# Setting the pressure to reach a chosen volume per atom in IrO2 (rutile)

We want to find the pressure at which the volume per atom of IrO2 (rutile) reaches 10.51 Å³, within 0.01 Å³. We answer this with calculations using r2SCAN in the unnamed plane-wave code. The runs are limited to 0, 1.5, 3 and 4.5 GPa.

We begin with a run at 0 GPa. It gives 10.61 Å³.

The result was too high, so the setting had to change. From physics, pressure lowers the volume per atom. This points to 3 GPa, which gave 10.51 Å³. This is within the tolerance of the target, so the search ends.